Among 9 crystals that contain tellurium, I looked for one with a band gap of 3.13 eV, within 0.10 eV, calculating one at a time with HSE06@PBE in GPAW. Before these calculations, I relaxed the structures with PBEsol.

The table gives the mean atomic mass, known beforehand, for each candidate.

```
candidate	structure	mean atomic mass (u)
CdPb3Te4	C2/m	156
CaTe	zinc blende	84
Mg6TeSe4S	P3m1	52
Te4Se5	P1	101
Mg3CdTe3Se	Pmm2	81
Mg2Zn3Te5	Imm2	88
Zn3Te2Se	C222	88
Pb5TeS4	I4/m	129
Li2Te	antifluorite	47
```

Earlier results for crystals that contain tellurium show that those with a higher mean atomic mass mostly have a smaller band gap, so I used that to guide the choice.

Starting with Pb5TeS4, I got a band gap of 0.55 eV. With the result too low, Mg6TeSe4S came next because of its lower mean atomic mass (52 u). It gave 2.40 eV. Too low, so I picked Li2Te, whose mean atomic mass of 47 u is lower. Its result was 3.11 eV. Since this is within the tolerance, this crystal is the answer, found after three runs.